This search looks for a density of 5.92 g/cm³, within 0.10 g/cm³, among 12 crystals that contain oxygen. Each candidate is calculated in turn, using CHGNet 0.3.0+D3(BJ) in the chgnet package.

Each candidate's mean atomic mass is already known. It is listed below.

```
candidate                  mean atomic mass (u)
NaNO3 (R-3c)                              17.00
TaNbO5 (Pmm2)                             50.55
SnO2 (P4_2/nmc)                           50.24
LaYTaNbO8 (P2)                            52.47
BaZrO3 (cubic perovskite)                 55.31
Ce2CdHgO6 (R32)                           68.92
BaTiO3 (R3m)                              46.64
CdSe2O5 (C2/c)                            43.79
HfSi2SnO8 (Pm)                            40.11
Ba2TiSnO6 (P4/mmm)                        53.72
GeSn3O8 (C2/m)                            46.40
Mg3Zn5O8 (Imm2)                           32.99
```

The search relies on a rule for crystals that contain oxygen. From earlier results, those with a higher mean atomic mass mostly show a higher density.

1. First we calculate BaZrO3. The density is 6.06 g/cm³.
2. This is too high. So a crystal with a lower mean atomic mass is next: Ba2TiSnO6, with 53.72 u. It gives 6.53 g/cm³.
3. Ba2TiSnO6 goes the wrong way. The mean atomic mass alone does not decide the result. We continue. Since the value is too high, we choose BaTiO3, with a lower mean atomic mass of 46.64 u, and obtain 5.90 g/cm³.

This is the one that was looked for. The search stops after three runs.